The task is to find a crystal with an ionisation energy of 6.09 eV, within 0.20 eV, among 10 films that contain strontium. The ionisation energy of each candidate is computed separately with r2SCAN+rVV10 in the unnamed code.

From earlier calculations, the candidates have the following band gap:

| candidate | crystal structure | film | band gap (eV) |
|---|---|---|---|
| SrW2O6(010) | C2/m | 17.6 Å | 1.6 |
| SrNiO3(10-10) | P6_3mc | 9.3 Å | 1.7 |
| Sr2FeO3(010) | Immm | 7.6 Å | 0.4 |
| Sr3SiO(100) | Pnma | 10.6 Å | 0.2 |
| Sr2Ca2BiSbO(100) | I4mm | 4.8 Å | 0.7 |
| SrCaCu2P2(11-20) | P-3m1 | 8.0 Å | 0.9 |
| SrTa2O6(10-11) | P-31m | 10.4 Å | 4.8 |
| SrGeF6(001) | Fm-3m | 12.6 Å | 6.8 |
| SrAlGaSe4(101) | P4/nbm | 9.6 Å | 2.4 |
| BaSrCa2Sb2O(100) | I4mm | 9.6 Å | 0.4 |

In earlier results for films that contain strontium, crystals with a larger band gap mostly have a higher ionisation energy. This rule, which applies to films that contain strontium, directs the search.

The first run concerns SrGeF6(001) and gives 9.20 eV. The result exceeds the target. We therefore choose SrTa2O6(10-11), whose band gap is smaller (4.8 eV), and obtain 7.44 eV. This result is too high. A crystal with a smaller band gap is tried next. That is SrAlGaSe4(101), with a band gap of 2.4 eV. It gives 5.96 eV. The result meets the target of 6.09 eV, so this is the crystal that was looked for.